Finding the biaxial strain in the (111) plane at which AlAs (zinc blende) reaches a target volume per atom

Using tblite at the GFN1-xTB level, I search for the biaxial strain in the (111) plane that brings the volume per atom of AlAs (zinc blende) to 21.68 Å³, with a tolerance of 0.04 Å³. I could only run calculations at -2, -1, 0 and +1 %, so the answer is restricted to these settings.

The initial run at -2 % gives a value of 21.14 Å³. At this point my result was too low. It is known that stretching a crystal usually gives it more volume, so the next setting I chose was -1 %, and it yielded 21.42 Å³. From a linear estimate based on the last two runs, I expect the target near -0.1 %. I run the closest available setting, 0 %, and obtain 21.70 Å³. This is close enough to 21.68 Å³ to meet the tolerance, and I stopped there.